### Finding the pressure that gives Ba2LaCu3O7 (Pmmm) a chosen lattice parameter c

At what pressure does the lattice parameter c of Ba2LaCu3O7 (Pmmm) come to 11.56 Å, give or take 0.02 Å? This search answers the question with r2SCAN calculations run in VASP. Runs are available at 0, 2.5, 5, 7.5 and 10 GPa and at no other settings.

A first calculation at 2.5 GPa returns 11.65 Å. The value obtained so far is too high. Since pressure usually shortens the lattice parameters, the next run uses 7.5 GPa, which gives 11.47 Å. Drawing a straight line through the last two points puts the target near 5.0 GPa. We run the closest available setting, 5 GPa, and obtain 11.56 Å. With this result inside the tolerance, we stop after three runs.